Which of the 17 crystals of two elements has a band gap of 4.1 eV? A result within 0.4 eV is accepted, and the band gap is obtained for each candidate separately from G0W0@PBEsol calculations in VASP 6.6.1. The crystal structures had been relaxed with r2SCAN before these calculations were made. The search is guided by the mean atomic mass, which is known for each candidate and given in the table below.

| candidate | structure | mean atomic mass (u) |
|---|---|---|
| SiGe3 | P-6m2 | 61 |
| LiBr | rock salt | 43 |
| LiCl | rock salt | 21 |
| AlN | wurtzite | 20 |
| LiI | rock salt | 67 |
| ScSe | rock salt | 62 |
| Li3P | P6_3/mmc | 13 |
| MgS | rock salt | 28 |
| CuPd | CsCl type | 85 |
| InAu | CsCl type | 156 |
| NaN3 | R-3m | 16 |
| KBr | rock salt | 60 |
| Li2O | antifluorite | 10 |
| TaC | rock salt | 96 |
| MgF2 | rutile | 21 |
| Ca2Si | antifluorite | 36 |
| MgSe | NiAs type | 52 |

Among crystals of two elements, a higher mean atomic mass has mostly been found to go with a smaller band gap. The choice of candidates is guided accordingly.

The first candidate chosen is AlN. Its band gap is calculated as 5.9 eV. This is too high, so a crystal with a higher mean atomic mass is taken next: Ca2Si, whose mean atomic mass is 36 u. It gives 1.1 eV. Drawing a straight line through the two most recent results places the target near a mean atomic mass of 26 u. The candidate closest to this is MgS (28 u), which yields 4.3 eV. The crystal sought has thus been found, after three runs.